The goal: among 11 crystals that contain thorium, find a maximum zone-centre phonon frequency without LO shift of 422.9 cm⁻¹. Within 10.0 cm⁻¹ is fine. The maximum zone-centre phonon frequency without LO shift comes from PET-OMat-S, run in UPET, candidate by candidate. First, the bulk modulus of each candidate. These come from earlier calculations.

```
candidate	structure	bulk modulus (GPa)
ThNi	Pnma	85
Th2Cu	I4/mcm	65
ThSb2	P4/nmm	72
ThIn4C4	I4/m	110
ThRu3Si2	P6/mmm	194
ThRu2Sn2	I4/mmm	127
ThAl8Ni4	I4/mmm	121
ThRu2Si2	I4/mmm	162
ThAl4Co	Cmcm	100
ThAl8Fe4	I4/mmm	120
ThCu2	P6/mmm	95
```

Here is a useful trend. Among crystals that contain thorium, when the bulk modulus is higher, the maximum zone-centre phonon frequency without LO shift is mostly higher too. Earlier results show this. We follow it.

For ThSb2, the maximum zone-centre phonon frequency without LO shift is 134.2 cm⁻¹. That's our starting point. Too low. So next we want a higher bulk modulus. That's ThRu2Si2, at 162 GPa. It gives 378.9 cm⁻¹. The value is too low, so we move to a higher bulk modulus. We take ThRu3Si2 (194 GPa) and get 425.5 cm⁻¹. This crystal fits. The search ends here.